## Finding the pressure at which BaCaHfTiO6 (I-4) reaches a target density

The question addressed here is which pressure brings the density of BaCaHfTiO6 (I-4) to 6.97 g/cm³, to within 0.02 g/cm³, and it is answered by a series of PET-OMAD-S+D3(BJ) calculations with UPET 0.3.1. Only the settings 0, 2.5, 5, 7.5 and 10 GPa are admissible in the runs, which means that the search proceeds over these values alone.

Starting at 10 GPa, we obtain 7.05 g/cm³. As the current result is too high and pressure raises the density, the search continues on the side this indicates, with 5 GPa. That run gives 6.87 g/cm³. Drawing a straight line through the two most recent results, we estimate that the target is reached near 7.8 GPa. We therefore run at 7.5 GPa, the closest available setting, and obtain 6.96 g/cm³. The result therefore agrees with the target of 6.97 g/cm³ within the tolerance, and no further runs are needed.